Search over pressure for the target Fermi velocity of Te (Pm-3m)

Runs with PBEsol in FLEUR determine at which pressure the Fermi velocity of Te (Pm-3m) equals 16.254 ×10⁵ m/s, within 0.030 ×10⁵ m/s. The available runs cover 0, 1, 2 and 4 GPa and no other settings.

A first run at 0 GPa returns 16.103 ×10⁵ m/s. An extreme setting gives the first value, and that value is too low. The search therefore continues on the one remaining side with 2 GPa, which returns 16.404 ×10⁵ m/s.

A straight line through the last two runs reaches the target at about 1.0 GPa. The nearest available setting is 1 GPa, which gives 16.261 ×10⁵ m/s. With the result inside the tolerance around the target of 16.254 ×10⁵ m/s, the search finishes after three runs.